## Search for a target mean nearest-neighbour distance among crystals of space group Imm2 that contain phosphorus

The question was which of 12 crystals of space group Imm2 that contain phosphorus had a mean nearest-neighbour distance of 2.371 Å, within 0.020 Å. I calculated the mean nearest-neighbour distance for one candidate at a time with PBEsol in Quantum ESPRESSO 7.5.

Each candidate's mean atomic mass was known in advance and is given here.

| candidate | mean atomic mass (u) |
|---|---|
| Al5AsP4 | 33.37 |
| In3As2P | 87.55 |
| GaIn2SbP2 | 80.51 |
| Ta2AsP | 116.95 |
| GaIn4P5 | 68.39 |
| AlGaInP3 | 50.74 |
| In2BAsP2 | 62.89 |
| Al3P2N | 26.15 |
| GaB2P3 | 30.71 |
| Al3Ga2AsP4 | 41.92 |
| Al2BAsP2 | 33.61 |
| In3SbAsP | 95.35 |

For crystals of space group Imm2 that contain phosphorus, a higher mean atomic mass had mostly gone with a larger mean nearest-neighbour distance in earlier results. I chose candidates with that in mind.

I started with GaB2P3, which gave 2.025 Å. The result was below the target, so the next candidate needed a higher mean atomic mass. I chose GaIn2SbP2 (80.51 u), which gave 2.466 Å. Joining the last two results with a straight line gave about 69.78 u for the mean atomic mass needed. I picked GaIn4P5 (68.39 u), the nearest one left, and got 2.468 Å. The step to GaIn4P5 led away from the target, against expectation, so the mean atomic mass did not tell the whole story. The search continued. Since the value was too high, I went for AlGaInP3, with a lower mean atomic mass of 50.74 u. It came out at 2.396 Å. The last two points, on a straight line, pointed to a mean atomic mass of about 44.61 u. Among the remaining crystals, Al3Ga2AsP4 with 41.92 u was closest. It gave 2.373 Å. The result was within the tolerance, so the search among the crystals ended here after five runs.